### CaSnO3 (Pnma): lattice parameter a against share of Sn replaced by Hf

Which share of Sn replaced by Hf brings the lattice parameter a of CaSnO3 (Pnma) to 5.662 Å? We accept results within 0.001 Å. Each run is done with VASP 6.6.1 at the LDA level. The list of possible settings is fixed: 0, 25, 50, 75 and 100 %. Runs at other settings are not possible.

Starting point: 0 %. This gives 5.649 Å. Run one sat at the edge of the available settings. The value it gave was too low. So the search can only move one way from here. Next up is 50 %, which gives 5.653 Å. The last change helped but did not reach the target. We go further, to 75 %, and get 5.658 Å. A straight line through the last two points hits the target near 95 %. Running at 100 %, the closest setting, gives 5.662 Å. This matches 5.662 Å within the tolerance. No further runs are needed.